Question: which of 12 crystals that contain sulfur reaches a band gap of 2.9 eV, to within 0.1 eV? Candidates are run one after another with HSE06@PBE in GPAW. The structures used here come from an earlier relaxation with PBEsol.

We already have the mean atomic mass for all candidates, as shown here:

```
candidate	structure	mean atomic mass (u)
CaMg2CdS4	Cm	41
InAuS3	C2/c	82
Ge3Te2S	Cm	84
AlGaS3	R-3	39
ZrSO	P-4m2	46
AlBiS3	R3c	66
ZnCd3SeS3	Ima2	72
ZnBeTeS	Cm	59
Zn3Cd2HgS6	P3m1	68
SiSnSe2S2	C2	61
ZnAg2C4S4N4	C2/c	34
SrHfS3	P4mm	72
```

For crystals that contain sulfur, earlier results point to a rule: a higher mean atomic mass usually means a smaller band gap. That guides the choice of candidates. A first calculation for SrHfS3 gives a band gap of 1.6 eV. That is too low, so next comes a crystal with a lower mean atomic mass: ZrSO, at 46 u. It gives 2.9 eV. That matches the target of 2.9 eV, so the search ends here.